The aim of this search is to find the biaxial strain in the (100) plane at which the strain normal to the plane of Zr6HfCN6 (Cm) reaches 0.392 %, within 0.080 %. Each setting is checked by a calculation with LDA in VASP 6.6.1. The available settings are -1.5, -0.75, +0.75 and +1.5 %, and runs at any other setting are not possible.

The initial run is made at +0.75 % and returns −0.420 %.

It is known that a crystal that is stretched in a plane usually gets thinner across it. With the value so far too low, the workflow continues on the side this indicates and calculates −0.75 %, which yields 0.438 %.

Since the result falls inside the tolerance, the search is complete after two runs.

The runs, when interpolated, put the setting for exactly 0.392 % at roughly −0.670 %.